## Tuning the mean nearest-neighbour distance of AlGa3O6 (R3) by biaxial strain in the (0001) plane

We want the biaxial strain in the (0001) plane that brings the mean nearest-neighbour distance of AlGa3O6 (R3) to 1.9541 Å, give or take 0.0020 Å. Calculations with CHGNet 0.3.0, run in the chgnet package, are used to find it. Runs can only be done at 0, +1, +2 and +3 %. Nothing in between is available.

We begin at 0 %, which gives 1.9214 Å. +1 % was chosen next because stretching a crystal usually moves its atoms apart and the last value was too low. It comes out at 1.9316 Å. By a linear estimate the target sits at about +3.2 %, so the next run is at the nearest available setting, +3 %. Result: 1.9548 Å. Inside the tolerance, so no further runs are needed. Three runs in all.

The runs above are tabulated here in the sequence they were done.

| strain (%) | mean nearest-neighbour distance (Å) |
|---|---|
| 0 | 1.9214 |
| 1 | 1.9316 |
| 3 | 1.9548 |